Search over biaxial strain in the (001) plane for a target volume per atom of TaNbW2 (Pmmm)

This search looks for the biaxial strain in the (001) plane at which TaNbW2 (Pmmm) reaches a volume per atom of 16.81 Å³, within 0.03 Å³. I ran the calculations with r2SCAN in VASP 6.6.1. The available settings are limited to -1.5, 0, +1.5 and +3 %, and I have no runs at any other value.

I started at +1.5 % and obtained 17.00 Å³. The value so far is too high. Since stretching a crystal usually gives it more volume, I moved to -1.5 %, which gave 16.60 Å³. From a straight line through the last two runs I expected the target near +0.1 %. The run at 0 %, the nearest setting, gave 16.82 Å³. The result lies within the tolerance of the target, so no further runs are needed.